Finding the biaxial strain in the (0001) plane that gives NbAlN2 (P-3m1) the wanted mean nearest-neighbour distance

I want to know at what biaxial strain in the (0001) plane the mean nearest-neighbour distance of NbAlN2 (P-3m1) comes to 2.1026 Å, within 0.0030 Å, and I determine this from MACE-MPA-0 calculations run in MACE. My runs are limited to -2.4, -1.2, 0, +1.2 and +2.4 %.

The first run, at +1.2 %, gives 2.1151 Å. Status: the value is too high. From physics, stretching a crystal usually moves its atoms apart. I therefore ran -1.2 % next, which returned 2.0881 Å. A linear estimate from the last two points puts the target near +0.1 %. I ran the closest setting, 0 %, and got 2.1013 Å. This value is acceptable, and I stopped the search.